Target mean nearest-neighbour distance of TaNb3Si3Ge (Pm) and the corresponding strain along [001] under uniaxial stress

For TaNb3Si3Ge (Pm), the strain along [001] under uniaxial stress that brings the mean nearest-neighbour distance to 2.6124 Å within 0.0040 Å was sought through calculations with PBEsol in VASP. No settings other than -1.2, 0, +1.2 and +2.4 % can be used in the calculations.

The first run, at 0 %, gave 2.5919 Å. The result up to this point was too low. This, together with the fact that stretching a crystal usually moves its atoms apart, led to +1.2 % being calculated next, and 2.5995 Å was obtained. A straight line through the last two runs reaches the target at about +3.2 %. The nearest available setting, +2.4 %, gave 2.6202 Å. The search was concluded without success. Neighbouring settings +1.2 % and +2.4 % give results on either side of 2.6124 Å, but outside the tolerance. A linear estimate puts the target at roughly +1.9 %, while the best available result is 2.6202 Å, for +2.4 %.